### The volume per atom of PdSeS (Pca2_1) and the biaxial strain in the (001) plane needed to hit the target

To see where the volume per atom of PdSeS (Pca2_1) comes to 20.38 Å³ within 0.03 Å³, I varied the biaxial strain in the (001) plane and calculated each case with rev-vdW-DF2 in VASP 6.6.1. Of all the settings, only -0.8, 0, +0.8 and +1.6 % are open to me for runs.

My first run, at 0 %, gave 20.29 Å³.

That is too low, and from one run I couldn't tell which way to go, so I tried -0.8 % next. It gave 20.40 Å³. This is close enough to 20.38 Å³, and the search ended with that run.